Finding a match for a specified bulk modulus among crystals of space group P4_2/mmc

The goal was to identify which of 12 crystals of space group P4_2/mmc has a bulk modulus of 108 GPa to within 5 GPa. For this purpose, the bulk modulus was calculated with r2SCAN in VASP, one candidate after another.

The table below lists the mean nearest-neighbour distance of each candidate, as known from earlier calculations.

| candidate | mean nearest-neighbour distance (Å) |
|---|---|
| PdO | 2.03 |
| CuO | 1.94 |
| NiSe | 2.31 |
| NiS | 2.19 |
| PtSe | 2.44 |
| PbO | 2.39 |
| PdS | 2.33 |
| AgO | 2.13 |
| PtS | 2.32 |
| SnSe | 2.81 |
| PdSe | 2.45 |
| NiO | 1.87 |

Earlier results for crystals of space group P4_2/mmc show that those with a larger mean nearest-neighbour distance mostly have a lower bulk modulus, and this trend guided the choice among the candidates.

For the first candidate, NiS, we obtain a bulk modulus of 117 GPa.

This is above the target, so we turned to a crystal with a larger mean nearest-neighbour distance, namely PtS (2.32 Å), which gives 145 GPa.

The value for PtS departs further from the target, against the expected trend, so the mean nearest-neighbour distance evidently does not determine the outcome on its own. We nevertheless continued the search. As the value lies above the target, the search continued with PdSe, which has a larger mean nearest-neighbour distance of 2.45 Å and gives 90 GPa.

A straight line through the last two results puts the target at a mean nearest-neighbour distance of about 2.41 Å. Of the candidates left, PbO comes nearest, with 2.39 Å. It gives 67 GPa.

Against the rule of thumb, PbO yields a value further from the target, so the mean nearest-neighbour distance alone cannot account for the trend. We continued with the candidates still left. As the value lies below the target, the search continued with PdS, which has a smaller mean nearest-neighbour distance of 2.33 Å and gives 111 GPa.

The crystal thus meets the target of 108 GPa within the tolerance and is the one the search was aimed at.